Among 9 crystals that contain oxygen, which has a density of 9.184 g/cm³, within 0.300 g/cm³? To find out, we calculated the density of one candidate at a time with RPBE in SIESTA 5.4.2. For all candidates, the mean atomic mass is already known. The values are given in the following table.

\begin{tabular}{lrr}
\hline
candidate & structure & mean atomic mass (u) \\
\hline
NaNbO3 & R3c & 32.78 \\
TiNbO4 & Cmmm & 34.13 \\
ZrO2 & I4\_1/amd & 41.07 \\
IrO2 & rutile & 74.74 \\
TaVO4 & P2\_1/c & 49.31 \\
Ti2GeO6 & C2 & 29.37 \\
SiGeO4 & F-43m & 27.45 \\
RhIrO4 & Cmmm & 59.85 \\
SiO2 & fluorite & 20.03 \\
\hline
\end{tabular}

Earlier results for crystals that contain oxygen show that those with a higher mean atomic mass mostly have a higher density. We use this to guide the choice of candidates.

We started with TaVO4, which gives 7.137 g/cm³.

Since the result is too low, we moved to a higher mean atomic mass and calculated RhIrO4 (59.85 u), obtaining 9.057 g/cm³.

This crystal is the one we were looking for, and the search ends here.